Screening crystals of space group P-62m for a given minimum direct gap

Using PBEsol in VASP, I calculate the minimum direct gap of one candidate at a time, looking among 11 crystals of space group P-62m for a value of 1.37 eV within 0.10 eV.

Earlier calculations supply the following formation energies for the candidates.

| candidate | formation energy (eV/atom) |
|---|---|
| Rb5NaSe3 | −0.906 |
| K5LiSe3 | −0.986 |
| Mg4AsCl5 | −1.461 |
| K5AgS3 | −0.817 |
| NaO | −1.118 |
| LiO | −1.479 |
| NaSrSb | −0.840 |
| K5NaSe3 | −0.911 |
| Mg2SnF6 | −2.980 |
| ThK2F6 | −3.631 |
| KO | −1.108 |

Earlier results for crystals of space group P-62m show that those with a higher formation energy mostly have a smaller minimum direct gap. I use this to guide the choice. The search begins with K5NaSe3, with a minimum direct gap of 1.16 eV. Too low. I pick K5LiSe3, with a lower formation energy of −0.986 eV/atom, and get 1.43 eV. The result is close enough to 1.37 eV. I take this crystal as the answer.